The question was at which pressure the volume per atom of PbTiO3 (cubic perovskite) would be 11.66 Å³, with a tolerance of 0.04 Å³. It was answered by runs with PET-MAD-S 1.6 in UPET. The available settings were limited to 0, 4, 8 and 16 GPa, and no runs were made at other values.

The search began at 0 GPa, where the calculation gave 12.18 Å³.

The result up to this point was too high. Because pressure lowers the volume per atom, the setting was changed to 8 GPa. This gave 11.68 Å³.

The result lay within the tolerance around the target of 11.66 Å³, so no further run was made.